**Searching crystals of space group I-42m that contain nitrogen for a target band gap**

One candidate at a time, calculations with PBEsol in the unnamed plane-wave code determine the band gap until one of 9 crystals of space group I-42m that contain nitrogen gives 0.65 eV within 0.10 eV. Below, the table shows the mean atomic mass of each candidate, available beforehand.

```
candidate  mean atomic mass (u)
ZnGa2SiN4                  36.1
BeAl2SiN4                  18.4
AlFe6PN2                   42.1
Ga4CN2O                    41.9
HfZnGa2N4                  54.9
AlFe6AsN2                  46.5
ZnGa2GeN4                  41.7
ZnGa2SnN4                  47.4
In4CN2O                    64.4
```

The search relies on a trend from earlier results for crystals of space group I-42m that contain nitrogen: where the mean atomic mass is higher, the band gap is mostly smaller.

ZnGa2GeN4 comes first and gives 1.63 eV.

Too high. A candidate with a higher mean atomic mass follows, namely ZnGa2SnN4 at 47.4 u, and yields 0.68 eV.

This crystal meets the target of 0.65 eV, so no further candidate follows.